# Search over biaxial strain in the (110) plane for a target mean nearest-neighbour distance of InBi (zinc blende)

This section determines the biaxial strain in the (110) plane for which InBi (zinc blende) has a mean nearest-neighbour distance of 2.9722 Å, with a tolerance of 0.0020 Å. The calculations were done with CP2K 2026.2 at the optB88-vdW level. Runs are limited to -2.4, -1.6, -0.8 and 0 %.

At 0 %, the calculated value is 2.9826 Å. The last value is too high. Because stretching a crystal usually moves its atoms apart, the search moves to −1.6 %. The result there is 2.9590 Å. A straight line through the last two points meets the target at about −0.71 %, so the next run is at −0.8 %, the nearest available setting. It gives 2.9708 Å. The result is within the tolerance, so no further runs are needed. Total: three runs.